The question is at which strain along [001] under uniaxial stress the mean nearest-neighbour distance of AlGa4SbAs4 (Imm2) reaches 2.4742 Å, within 0.0004 Å. I approached it with PBE+D4 calculations in VASP. No settings other than -3.6, -2.4, -1.2 and 0 % can be used for the runs.

At 0 %, the calculation gives 2.4803 Å. At this point the result is too high. It is known that stretching a crystal usually moves its atoms apart, so the search moves to −1.2 %. This gives 2.4771 Å. Drawing a straight line through the two most recent points puts the target near −2.3 %, so the next run is at −2.4 %, the closest setting available, and it yields 2.4742 Å. This agrees with 2.4742 Å within the tolerance, so no further runs are needed.